## Tuning the minimum direct gap of MoS2 (single layer) by strain along a shortest lattice vector under uniaxial stress

The question for this entry: at which strain along a shortest lattice vector under uniaxial stress does the minimum direct gap of MoS2 (single layer) reach 1.76 eV, within 0.01 eV? We answer it with PBE calculations in VASP. The setup allows runs at -1.5, 0, +1.5 and +3 % and at nothing in between.

A first calculation at 0 % yields 1.68 eV.

That is too low, and a single run does not tell us which way to go, so we make a second run at +3 %. It gives 1.55 eV.

Fitting a straight line to the last two runs gives an estimate of about −1.8 %. We take −1.5 %, as close as we can get, and obtain 1.75 eV.

The result lies within the tolerance, and we stop the search at this point.